Among 16 crystals that contain indium, the aim is one with a mean nearest-neighbour distance of 2.454 Å, within 0.030 Å. Candidates are calculated one after another with PET-OMat-S in UPET. The mean atomic mass of each candidate is already known and is listed below.

| candidate | mean atomic mass (u) |
|---|---|
| ScAlGa2In2N6 (Cm) | 43.8 |
| In2CuPS2 (I-4m2) | 64.7 |
| Y2InN3 (I4/mmm) | 55.8 |
| Ga5InAs5P (Cm) | 72.4 |
| InAu2BS4 (I-4) | 81.0 |
| Al2Ga3In3Sb8 (P3m1) | 98.9 |
| AlIn4P4N (R3m) | 62.4 |
| GaInO3 (Cm) | 46.5 |
| ScAlGa4In2As8 (Pm) | 73.7 |
| In2Co2Au (P3m1) | 108.9 |
| In4Sb2AsP (Pmm2) | 101.1 |
| AlIn2Sb3 (P3m1) | 103.7 |
| Al3InSb4 (Amm2) | 85.4 |
| Al2GaIn2As5 (R3m) | 72.8 |
| Ga2In3 (I4/mmm) | 96.8 |
| GaIn3Sb2AsP (Pmm2) | 95.4 |

In earlier results for crystals that contain indium, the mean nearest-neighbour distance was mostly larger where the mean atomic mass was higher. I took this as the guide for the search. The search begins with Al3InSb4, whose mean nearest-neighbour distance is 2.717 Å. That is too high, so the next candidate has a lower mean atomic mass: In2CuPS2, at 64.7 u. It gives 2.443 Å. That meets the target of 2.454 Å, and the search stops after two runs.